At which biaxial strain in the (001) plane does the density of AlGa6InN8 (P-42m) reach 5.970 g/cm³, within 0.005 g/cm³? Calculations with PET-OMAD-S in UPET answer this. No settings other than -1, -0.5, 0, +0.5 and +1 % are available for runs.

At +1 % the result is 5.897 g/cm³. The current value is too low. It is known that stretching a crystal usually lowers its density. The next setting is therefore 0 %, giving 5.946 g/cm³. The last two runs, joined by a straight line, put the target at about -0.49 %. The run at -0.5 %, nearest available, gives 5.972 g/cm³. The result is within the tolerance, and the search stops.